At which pressure does Sn (diamond) have a mean nearest-neighbour distance of 2.7606 Å, to within 0.0040 Å? We address this with GFN1-xTB calculations in tblite 0.8.0. Calculations could be carried out at 0, 2, 4 and 6 GPa and at no other settings.

A first calculation at 0 GPa returns 2.8174 Å. The value obtained so far is too high. Since pressure usually brings the atoms closer together, the search moves to 2 GPa. This run gives 2.7875 Å. By a linear estimate, the target lies at roughly 3.8 GPa. The run is made at 4 GPa, the nearest available setting. It returns 2.7608 Å. This is close enough to the target value of 2.7606 Å. The search therefore ends.

For reference, every run from this screening is given below. The rows follow the order of execution.

| pressure (GPa) | mean nearest-neighbour distance (Å) |
|---|---|
| 0 | 2.8174 |
| 2 | 2.7875 |
| 4 | 2.7608 |